The task is to find, among 12 crystals that contain nitrogen, one with a formation energy within 0.08 eV/atom of −0.41 eV/atom. Each candidate requires a separate rev-vdW-DF2 calculation in CP2K 2026.2. Values of volume per atom for the candidates, from earlier calculations:

| candidate | structure | volume per atom (Å³) |
|---|---|---|
| In4Sb3N | P-43m | 30.40 |
| CaLuH2N | P-6m2 | 20.05 |
| Zr4NbN5 | R-3m | 11.88 |
| CaInH2N | P-6m2 | 19.77 |
| HfWN2 | C2/m | 10.87 |
| ZrTi2NbN4 | P2/m | 10.51 |
| ScGaN2 | P4/mmm | 10.73 |
| ZrW2N3 | P-3m1 | 10.71 |
| Zr2N | rutile | 16.23 |
| InAlN2 | R3m | 13.22 |
| BaRuN2 | R3m | 17.42 |
| CaYH2N | P-6m2 | 21.17 |

In earlier results for crystals that contain nitrogen, the formation energy mostly rises with the volume per atom: a larger volume per atom goes with a higher formation energy. The candidates are chosen accordingly.

ZrW2N3 is calculated first. Its formation energy is −0.71 eV/atom.

The result falls short of the target. The next candidate has a larger volume per atom: Zr4NbN5 (11.88 Å³), giving −1.84 eV/atom.

The result for Zr4NbN5 moved away from the target, contrary to the rule of thumb, so the volume per atom does not determine the outcome alone. The search continues. Since the value lies below the target, CaYH2N is chosen for its larger volume per atom of 21.17 Å³. It yields −0.38 eV/atom.

The tolerance is met, and this crystal is the one looked for. The search took three runs.